We want to find the pressure at which the lattice parameter b of HfTiSi4 (F222) reaches 8.401 Å, within 0.008 Å. To answer this, we run calculations with PBE in GPAW 26.7.0. For this question, the available settings are 0, 2.5, 5 and 7.5 GPa, and we cannot compute any values in between.

We start at 0 GPa and obtain 8.463 Å.
So far the result is too high. We know that pressure usually shortens the lattice parameters. This points to 2.5 GPa, which yields 8.406 Å.
The search stops here, with two runs in total, because this value matches 8.401 Å closely enough.